Matching a wanted volume per atom for ZnHgTeSe (Pmm2) by adjusting the biaxial strain in the (100) plane

We want the biaxial strain in the (100) plane at which ZnHgTeSe (Pmm2) has a volume per atom of 30.06 Å³, to within 0.03 Å³. The runs use SevenNet-0 in SevenNet 0.13.0. The available settings are -1, -0.5, 0, +0.5 and +1 %. There are no runs at any other setting.

First run, at +0.5 %: 30.21 Å³. We know that stretching a crystal usually gives it more volume. With the current value too high, that points to -0.5 %, and the run there gives 29.94 Å³. A straight line through the last two runs reaches the target at about -0.06 %. The nearest available setting is 0 %, which gives 30.07 Å³. This lies within the tolerance of the target, and the search is done.